Search over biaxial strain in the (001) plane for a prescribed density in ReMoTe2S2 (Imm2)

The aim is to find the biaxial strain in the (001) plane at which the density of ReMoTe2S2 (Imm2) equals 7.681 g/cm³ to within 0.010 g/cm³. Calculations were performed with PET-OMAD-S in UPET. Calculations are available only at -1.5, 0, +1.5 and +3 %.

The search starts at +3 %, with a result of 7.628 g/cm³. The result is too low. The side of the next step is fixed by the fact that stretching a crystal usually lowers its density, and the run at 0 % gave 7.783 g/cm³.

A straight line through the last two runs reaches the target at about +2.0 %. The nearest available setting is +1.5 %, which gives 7.685 g/cm³. This meets the target within the tolerance, so the search terminates.